Among 10 crystals of three elements, a crystal with a formation energy of -0.2108 eV/atom, within 0.0500 eV/atom, is sought. The candidates are calculated individually with PBEsol in CP2K. Previous calculations give the following mean nearest-neighbour distances for the candidates.

| candidate | structure | mean nearest-neighbour distance (Å) |
|---|---|---|
| AlInS3 | P6_3/mmc | 2.424 |
| Ga4SbAs3 | P-43m | 2.514 |
| ZrHfN2 | P4/mmm | 2.265 |
| TiTaAl6 | Cmmm | 2.705 |
| Ni2SiGe | P2_1 | 2.357 |
| SrGaSi | Pmma | 2.690 |
| TaAl6W | Cmmm | 2.702 |
| HfTi3S8 | C2/m | 2.386 |
| Cu4AgSn | C2 | 2.605 |
| Pd3PtSi4 | R3 | 2.503 |

Earlier results for crystals of three elements show that those with a larger mean nearest-neighbour distance mostly also have a higher formation energy. This relation guides the choice of the next candidate.

1. Cu4AgSn is calculated first. Its formation energy is 0.1120 eV/atom.
2. The result is too high, so a crystal with a smaller mean nearest-neighbour distance is taken next: Ga4SbAs3, with a mean nearest-neighbour distance of 2.514 Å. It gives -0.2261 eV/atom.

This crystal therefore meets the requirement, and the search concludes after two runs.